The task is to find the pressure at which the Fermi velocity of Ag (fcc) reaches 14.29 ×10⁵ m/s, within 0.02 ×10⁵ m/s. Each run is a PBEsol calculation in Quantum ESPRESSO 7.5. Calculations can be performed at 0, 3, 6, 9 and 12 GPa only.

The initial run is made at 9 GPa and gives 14.49 ×10⁵ m/s. This is too high, and one run does not show which way to go. A second run at 12 GPa gives 14.57 ×10⁵ m/s. The direction was wrong. A run at 3 GPa, on the opposite side, gives 14.30 ×10⁵ m/s. This value is close enough to the target, and the search stops here.